Among 8 crystals of space group R3m, we search for one with a maximum zone-centre phonon frequency without LO shift of 252 cm⁻¹ within 20 cm⁻¹, calculating each candidate separately with PBE in Quantum ESPRESSO. Earlier calculations give the following values of mean nearest-neighbour distance for the candidates.

| candidate | mean nearest-neighbour distance (Å) |
|---|---|
| ScAlO3 | 1.93 |
| CsNbO3 | 2.08 |
| Al5As3P2 | 2.42 |
| ZnSiN2 | 1.79 |
| MgCdSe2 | 2.63 |
| MgZnSe2 | 2.51 |
| AlInO3 | 1.95 |
| MgHgSe2 | 2.63 |

Earlier results for crystals of space group R3m show that those with a larger mean nearest-neighbour distance mostly have a lower maximum zone-centre phonon frequency without LO shift. This guides the choice of the next candidate.

We begin with ScAlO3 and obtain 653 cm⁻¹. Too high, then. Next is Al5As3P2, whose mean nearest-neighbour distance of 2.42 Å is larger, and it yields 441 cm⁻¹. To bring the value down, MgCdSe2 is calculated (mean nearest-neighbour distance 2.63 Å, larger): 270 cm⁻¹. Here we have found the crystal in question, and no further run is needed.